Which biaxial strain in the (001) plane gives FeSb2S4 (Pnma) a volume per atom of 20.065 Å³, allowing 0.050 Å³? The answer comes from calculations with r2SCAN, run in VASP. Runs can only be done at -2.4, -1.2, 0, +1.2 and +2.4 %. Nothing in between is available.

We start at 0 % and obtain 20.362 Å³.

So far the result is too high. It is known that stretching a crystal usually gives it more volume. This points to -1.2 % as the next setting, and it gives 20.077 Å³. This meets the tolerance, which ends the search after two runs.